# Finding a crystal of the desired product of resistivity and mean free path among crystals that contain palladium

The question was which of 14 crystals that contain palladium had a product of resistivity and mean free path of 12.3 ×10⁻¹⁶ Ω m², within 0.3 ×10⁻¹⁶ Ω m². The product of resistivity and mean free path was calculated with PBE in VASP 6.6.1, one candidate at a time.

The table below lists the volume per atom of the candidates, taken from earlier calculations.

| candidate | structure | volume per atom (Å³) |
|---|---|---|
| PdRh | Pmmn | 14.7 |
| Co2NiPd | P-6m2 | 12.2 |
| VPd3 | I4/mmm | 14.7 |
| FePd | P4/mmm | 13.8 |
| LaPd2Si2 | I4/mmm | 18.5 |
| LuPd2 | I4/mmm | 18.6 |
| SrPd2As2 | I4/mmm | 20.4 |
| CuPd | CsCl type | 13.7 |
| Fe3PdN | Pm-3m | 11.5 |
| PdPt | P-3m1 | 15.5 |
| LuPd3 | Cu3Au type | 17.1 |
| CoPd | P3m1 | 13.3 |
| In2Pd3 | R-3m | 17.9 |
| FeCo2Pd | P4mm | 12.4 |

Previous results had indicated that, among crystals that contain palladium, a larger volume per atom usually meant a larger product of resistivity and mean free path, and candidates were chosen with this in view.

1. A first calculation, for LuPd2, gave a product of resistivity and mean free path of 12.7 ×10⁻¹⁶ Ω m².
2. As the value was above the target, LaPd2Si2 was calculated next, having a smaller volume per atom, 18.5 Å³. It gave 12.2 ×10⁻¹⁶ Ω m².

This result met the target of 12.3 ×10⁻¹⁶ Ω m² within the tolerance, so the crystal sought had been identified after two runs.